The biaxial strain in the (111) plane that gives NiSi2 (fluorite) a chosen density

The task is to find a biaxial strain in the (111) plane for NiSi2 (fluorite). At that biaxial strain in the (111) plane, the density should be 4.809 g/cm³, within 0.010 g/cm³. Calculations with PBE in Quantum ESPRESSO answer this. The settings at which a calculation may be performed are restricted to -1.5, 0, +1.5 and +3 %.

The search begins at 0 %. There the value is 4.723 g/cm³. So far the result was too low. It is known that stretching a crystal usually lowers its density. That pointed to −1.5 % as the next setting. The run gave 4.804 g/cm³. This is within the tolerance. The search ends here.